We sought the share of Sn replaced by Ge at which the density of SnO2 (Pbcn) reaches 6.466 g/cm³, within 0.030 g/cm³. The density was calculated with rev-vdW-DF2 in CP2K. Only 0, 25, 50, 75 and 100 % are available as settings for the runs.

The run at 25 % gives 6.569 g/cm³. Too high. The next run, at 75 %, shows which way to go: it gives 6.247 g/cm³. From a straight line through the last two results, the target lies at about 41 %. At 50 %, the closest setting, the value is 6.402 g/cm³. 25 % and 50 % are adjacent settings, and the target of 6.466 g/cm³ falls between their results. Neither result lies within the tolerance. The search therefore ends without a match. The nearest result is 6.402 g/cm³, from 50 %. By linear interpolation, the target would be reached near 40 %.

The table below lists all runs in the order in which they were made.

```
share replaced (%)	density (g/cm³)
25	6.569
75	6.247
50	6.402
```